Goal: a volume per atom of 33.45 Å³ for Ga2Te5 (I4/m), within 0.05 Å³, set by strain along [100] under uniaxial stress. All runs are r2SCAN calculations in the unnamed code. Calculations can be set up at 0, +0.75, +1.5 and +2.25 % and at no other settings.

Run 1 is at 0 %: 32.82 Å³. The current value is too low, and stretching a crystal usually gives it more volume. The search therefore moves to +1.5 %. The result there is 33.30 Å³. From a straight line through the last two points, the target lies near +1.97 %. At +2.25 %, the nearest setting, the result is 33.54 Å³. Look at +1.5 % and +2.25 %. No other setting lies between them. The target of 33.45 Å³ falls between their results. But both results miss the tolerance. So the search ends with +2.25 % as the closest, at 33.54 Å³. Drawing a straight line between the two results gives about +1.97 %.

For reference, the runs described above are tabulated below in chronological order.

| strain (%) | volume per atom (Å³) |
|---|---|
| 0 | 32.82 |
| 1.5 | 33.30 |
| 2.25 | 33.54 |